**Picking out one of the crystals that contain aluminium by its band gap**

Here we search 8 crystals that contain aluminium for one whose band gap comes to 1.2 eV within 0.1 eV. Calculations with PBEsol in VASP are run for one candidate at a time.

Earlier calculations already give the mean nearest-neighbour distance of each candidate, as listed in the following table.

| candidate | structure | mean nearest-neighbour distance (Å) |
|---|---|---|
| NbAlSiGeO8 | I-4m2 | 1.7351 |
| AlC2N | P222_1 | 1.6726 |
| LaScAl4 | F-43m | 2.9250 |
| Al2CuPt | P4/mmm | 2.6191 |
| Ti3Al5Co4 | Pm | 2.5106 |
| Al2CdS4 | I-4 | 2.2992 |
| AlIn6As2N5 | R3m | 2.2053 |
| Al3CuP2S2 | P-4m2 | 2.3127 |

Earlier results for crystals that contain aluminium show that those with a larger mean nearest-neighbour distance mostly have a smaller band gap. We used this to guide our choice of candidates.

The calculation for NbAlSiGeO8, the first candidate, gives 3.3 eV. That lies above the target, so we move to Al3CuP2S2, which has a larger mean nearest-neighbour distance of 2.3127 Å. The calculation gives 1.2 eV. This crystal fulfils the target of 1.2 eV. It is the one we were looking for, found after two runs.